Among 10 crystals that contain lead, we looked for one with a band gap of 2.312 eV, within 0.100 eV. The band gap was calculated with HSE06 in VASP, candidate by candidate. The crystal structures had been relaxed with LDA before these calculations. The mean atomic mass was already known for every candidate. It is listed below.

```
candidate	structure	mean atomic mass (u)
HgPbSeS	P3m1	130
BaSrPb2O6	P4/mmm	74
SiPbO4	Pmn2_1	50
NbAlPb2O6	Pmm2	63
CaTi2PbO6	I-42m	44
Sr2HfPbO6	Amm2	66
CdPbTe2	P3m1	144
Ba6SnPbO2	P4/mmm	118
TiSnPb2O6	I4/m	68
ZrTi2Pb3O9	Cmmm	64
```

The choice followed earlier results for crystals that contain lead. In these, the band gap was mostly smaller where the mean atomic mass was higher.

1. We started with ZrTi2Pb3O9. It gave 3.240 eV.
2. The result was above the target. We chose BaSrPb2O6, whose mean atomic mass was higher at 74 u. It gave 0.000 eV.
3. That was too low. So a crystal with a lower mean atomic mass came next: Sr2HfPbO6, with 66 u. It gave 2.363 eV.

This crystal met the target of 2.312 eV. The search ended.